The target is a substitution energy of 1.9 eV within 0.2 eV. Candidates are 14 silicon-doped crystals, calculated successively with r2SCAN in VASP.

Each candidate's change in volume per atom, taken from earlier calculations, is listed in the table.

```
candidate   crystal structure                      defect  change in volume (%)
Mg3ZnGe2O8               R-3m  Si-doped, cell of 28 atoms                 −1.67
AlAs                rock salt  Si-doped, cell of 32 atoms                 −0.28
La2O3                   P-3m1  Si-doped, cell of 30 atoms                  4.88
AlBN2                   P-4m2  Si-doped, cell of 32 atoms                 −0.57
Mg4PbAs2P2             P4/mmm  Si-doped, cell of 36 atoms                  0.00
MnAl12                   Im-3  Si-doped, cell of 26 atoms                 −0.58
Nb3Al                   Pm-3n  Si-doped, cell of 32 atoms                 −0.57
GaPbBO4                  Pnma  Si-doped, cell of 28 atoms                 −5.39
AlGaIn2As4               P3m1  Si-doped, cell of 32 atoms                  0.21
SrMg2N2                  P4mm  Si-doped, cell of 40 atoms                  3.64
ZrTiCN                    R3m  Si-doped, cell of 28 atoms                  4.05
Nb3Sn                   Pm-3n  Si-doped, cell of 32 atoms                 −1.33
Nb6BiSb                  Pm-3  Si-doped, cell of 32 atoms                 −1.09
GaInCu2O4               P-3m1  Si-doped, cell of 32 atoms                 −0.36
```

Guided by earlier results, in which silicon-doped crystals with a larger change in volume per atom mostly show a higher substitution energy, the search proceeds accordingly. For Si-doped MnAl12, the first candidate, the substitution energy is 0.4 eV. Too low. A larger change in volume per atom is needed, so Si-doped AlGaIn2As4 (change in volume per atom 0.21 %) is calculated, giving 1.9 eV. This is the crystal sought, found after two runs.